We seek the share of P replaced by As that brings the lattice parameter c of GaPO4 (P3_121) to 11.19 Å. The tolerance is 0.02 Å. Calculations use r2SCAN in the unnamed code. Calculations are available only at 0, 33.3, 66.7 and 100 %.

The first run, at 0 %, gives 11.08 Å.
The search began at an end of the available settings. That result falls short of the target. The next candidate is 66.7 %, on the only side left. It yields 11.32 Å.
A linear estimate from the last two runs gives about 31 %. We run at 33.3 %, the closest setting, and obtain 11.20 Å.
It matches the target of 11.19 Å within the tolerance. No further runs are needed.

A full list of the runs, in order, is given below.

```
share replaced (%)  c (Å)
0                   11.08
66.7                11.32
33.3                11.20
```